The aim is to find, among 10 crystals of space group C2/m, one with a minimum direct gap of 0.554 eV (tolerance 0.070 eV). Candidates are calculated one by one using GLLB-SC in GPAW. Before these calculations, all geometries had been optimised using r2SCAN+D3(BJ). The candidates and their previously known mean atomic mass are listed here.

```
candidate  mean atomic mass (u)
W2TeS3                       99
BiSbTe3                     143
ZrSeS                        67
GaSe                         74
AlTe                         77
GaS                          51
GaTe                         99
GeSnSe2S2                    69
ZrHf4Se10                   106
NbS2Cl2                      46
```

Among crystals of space group C2/m, a higher mean atomic mass has mostly gone with a smaller minimum direct gap in earlier results. The search used this as a guide.

First candidate: W2TeS3, 1.667 eV. The value is above the target, so BiSbTe3 is chosen for its higher mean atomic mass of 143 u. Its result is 0.594 eV. That matches 0.554 eV closely enough, so the search stops after two runs.